Using r2SCAN in GPAW 26.7.0, we look for the pressure that brings the lattice parameter a of CdPbTeSe (R3m) to 4.32 Å, within 0.01 Å. We restrict the search to 0, 1.5, 3, 4.5 and 6 GPa, since these are the only settings at which a run is possible.

A first calculation at 4.5 GPa gives 4.22 Å.

The value so far is too low. Since pressure usually shortens the lattice parameters, we move to 3 GPa, which gives 4.25 Å.

If we draw a straight line through the last two results, it hits the target near −0.5 GPa. At 0 GPa, the nearest setting, we obtain 4.32 Å.

We are now within the tolerance, so no further run is needed. The search takes three runs in total.